Calculations with PBE in Quantum ESPRESSO show at which biaxial strain in the (001) plane the density of PbTiO3 (Amm2) comes to 7.904 g/cm³, within 0.020 g/cm³. Only the settings -2, -1, 0, +1 and +2 % are available for runs.

First, a run at 0 %. It gives 7.707 g/cm³.

The value so far is too low. It is known that stretching a crystal usually lowers its density. The next run therefore used -1 % and gave 7.802 g/cm³.

The last two runs define a straight line. It meets the target near -2.1 %. The nearest setting we can use is -2 %, which gives 7.898 g/cm³.

This meets the target of 7.904 g/cm³ within the tolerance. The search ends after three runs.